For FeNi2Pd (Pmm2), we look for the shear strain between [010] and [100] that brings the mean nearest-neighbour distance to 2.5309 Å, within 0.0004 Å. Each run uses PET-OMat-S in UPET 0.3.1. We can only run calculations at 0, +0.75, +1.5 and +2.25 %, so those are the settings we have to work with.

We start at +2.25 % and get 2.5229 Å.

Starting at an end of the range, we get a value that is too low. That leaves one direction to search in. +0.75 % comes next and gives 2.5306 Å. We are within the tolerance now, so we can stop. In total it takes two runs.